Problem: which of 11 crystals of space group P2_1/c has a minimum direct gap of 9.5 eV, within 0.2 eV? We calculate the minimum direct gap one candidate at a time, with GLLB-SC in GPAW. Before these calculations, all structures had been relaxed with PBEsol.

For all candidates, the mean atomic mass is known in advance. The values are as follows.

\begin{tabular}{lr}
\hline
candidate & mean atomic mass (u) \\
\hline
ZrSe2 & 83 \\
ZrS2 & 52 \\
Sc2ZrPbO6 & 48 \\
ZrO2 & 41 \\
CaSc2ZrO6 & 32 \\
LiBO2 & 12 \\
GeTe2O6 & 47 \\
HfO2 & 70 \\
OsP4 & 63 \\
PdPtSe4 & 103 \\
TiO2 & 27 \\
\hline
\end{tabular}

We can use a trend found in earlier results for crystals of space group P2_1/c. In these crystals, the minimum direct gap is mostly smaller where the mean atomic mass is higher. That guides our choice.

We start with GeTe2O6. The calculation gives 6.2 eV. We are below the target. We therefore move to a lower mean atomic mass. The candidate LiBO2 has 12 u and gives 9.6 eV. That is close enough to 9.5 eV. This crystal is our answer.